This section searches 8 sheets that contain selenium for one whose interlayer binding energy equals 0.4104 J/m², allowing a deviation of 0.0030 J/m². Each candidate is calculated separately in the unnamed code with PBE+D3(BJ).

For each candidate, the layer spacing has been determined in previous calculations, as summarised in the table below.

```
candidate                           form  layer spacing (Å)
BiSbSe3             parallel, Se over Se             10.459
InSe             turned 180°, Se over In              8.393
GaInSe2       parallel, Se over a hollow              8.168
HfSe2      parallel, Se over a deeper Se              6.105
ZnSnSe2             parallel, Se over Zn              7.855
WSeS                 parallel, S over Se              6.837
GeSeS               parallel, Se over Se              5.837
GaSe       turned 180°, Se over a hollow              7.904
```

Earlier results for sheets that contain selenium show that those with a larger layer spacing mostly have a lower interlayer binding energy. This tendency guides the choice of candidates here.

As the first candidate, InSe is calculated, yielding an interlayer binding energy of 0.2919 J/m². This value is too low, so a crystal with a smaller layer spacing is considered next: HfSe2, whose layer spacing is 6.105 Å. It gives 0.4097 J/m². The result matches the target of 0.4104 J/m² within the tolerance, so this crystal is identified as the one sought.